We have 8 crystals that contain magnesium, and we want to find one with a formation energy of −0.6913 eV/atom, within 0.0800 eV/atom. The formation energy is calculated with SevenNet-0 in SevenNet 0.13.0, one candidate at a time.

The table below lists the mean atomic mass of each candidate, which is already known:

```
candidate    structure  mean atomic mass (u)
Mg10GaBi            C2                 43.48
MgCO3             Pnma                 16.86
MgMnS2             R3m                 35.84
MgSc4ZnN4F4      F-43m                 28.68
Mg2ZrTiO6       P4/mmm                 28.37
Ca3MgOF6        Pmn2_1                 24.96
MgPdTe4         P2_1/c                106.85
MgGeN2          P2_1/c                 31.24
```

Earlier calculations on crystals that contain magnesium show a trend that guides our choice: crystals of this kind with a higher mean atomic mass mostly have a higher formation energy.

We begin the search with MgCO3. The result is −2.0589 eV/atom.

Since the value is too low, a crystal with a higher mean atomic mass is chosen next. This is Mg10GaBi, with 43.48 u, and it gives −0.0370 eV/atom.

A linear estimate from the last two results suggests a mean atomic mass of about 34.87 u. Among the crystals still left, MgMnS2 is nearest, at 35.84 u. Its result is −0.9797 eV/atom.

The search has now run its course without finding the crystal it was looking for. Based on the results and the rule we followed, the mean atomic mass of that crystal should lie between 35.84 u and 43.48 u. The remaining candidates all lie outside this range. For reference, the closest result was that of MgMnS2, at −0.9797 eV/atom.